**Which strain along [0001] under uniaxial stress gives KNbO3 (R3m) the minimum direct gap we want**

What strain along [0001] under uniaxial stress puts the minimum direct gap of KNbO3 (R3m) at 3.25 eV? Within 0.01 eV is good enough. We try settings one by one with PBE in Quantum ESPRESSO 7.5. We can't pick any setting we like. We can run at -2, -1, 0, +1 and +2 %, and only there.

At +1 %, the result is 3.41 eV. That's our starting point. We're above the target. Which way to move? One run can't say. So we try 0 %, and get 3.36 eV. Draw a straight line through the last two runs. It hits the target at about -2.2 %. The nearest setting we can use is -2 %. There we get 3.25 eV. That is close enough to 3.25 eV. The search is done after three runs.